This part looks for the biaxial strain in the (0001) plane that gives Ba3CaNb2O9 (P6_3/mmc) a mean nearest-neighbour distance of 2.1530 Å, within 0.0010 Å. All runs use r2SCAN in VASP. The settings we can compute are limited to -2, -1, 0, +1 and +2 %.

The starting point is 0 %, with a result of 2.1580 Å. With the value too high at this point, the physics helps: stretching a crystal usually moves its atoms apart. Following that, the next setting is −2 %, which gave 2.1488 Å. The linear estimate from the last two runs is about −1.1 %. The nearest setting we can use is −1 %, and it gives 2.1532 Å. This meets the target of 2.1530 Å within the tolerance, so no further runs are needed.